Which of the crystals that contain manganese has the wanted Fermi velocity

I am looking for a crystal among 9 crystals that contain manganese whose Fermi velocity is 4.52 ×10⁵ m/s, within 0.20 ×10⁵ m/s. Each candidate is calculated in turn with WC in Quantum ESPRESSO. For all candidates the mean atomic mass is known in advance:

| candidate | structure | mean atomic mass (u) |
|---|---|---|
| MnZn | CsCl type | 60 |
| MnNi2Sn | Heusler | 73 |
| MnCoRuSi | F-43m | 61 |
| MnCuSb | half-Heusler | 80 |
| MnAu | CsCl type | 126 |
| MnCoNiRu | Pmmm | 68 |
| MnPdSb | half-Heusler | 94 |
| MnNiSb | half-Heusler | 78 |
| MnAl | CsCl type | 41 |

For crystals that contain manganese, those whose mean atomic mass is higher have mostly had a Fermi velocity that is higher as well, according to earlier results. That guides which candidate comes next. MnNiSb is calculated first and gives 8.11 ×10⁵ m/s. That is too high, so the next candidate should have a lower mean atomic mass: MnZn, with 60 u. It gives 2.83 ×10⁵ m/s. A linear estimate from the last two results gives a mean atomic mass of about 66 u. The closest remaining candidate is MnCoNiRu (68 u). Its result is 2.59 ×10⁵ m/s. The result for MnCoNiRu moved away from the target, against the rule of thumb, so mean atomic mass is not all that matters. The search continues. Since the value is too low, a higher mean atomic mass is needed. MnNi2Sn has 73 u and gives 4.59 ×10⁵ m/s. The search is complete after four runs, since this crystal is the one that was looked for.